Task: among 10 crystals of two elements, find one with a refractive index of 2.08, within 0.04. Method: PBE. Program: VASP 6.6.1. One candidate per run. The candidates and their band gap, as known from earlier calculations, are as follows.

| candidate | structure | band gap (eV) |
|---|---|---|
| HfO2 | P4_2/nmc | 4.683 |
| TiO2 | C2/m | 2.722 |
| SrF2 | fluorite | 6.744 |
| BeSe | wurtzite | 3.298 |
| ZnF2 | rutile | 3.457 |
| SrS | rock salt | 2.500 |
| SO3 | R-3c | 1.505 |
| TlF | zinc blende | 3.178 |
| Y2O3 | P-3m1 | 4.155 |
| YF3 | ReO3 type | 7.185 |

The choice uses a trend seen before in crystals of two elements. Crystals of this kind with a larger band gap mostly have a lower refractive index.

First candidate: YF3. Its refractive index comes out at 1.40.

Too low. So the next candidate has a smaller band gap. This is Y2O3, at 4.155 eV. Result: 2.10.

It matches 2.08 within the tolerance. The search ends with this crystal.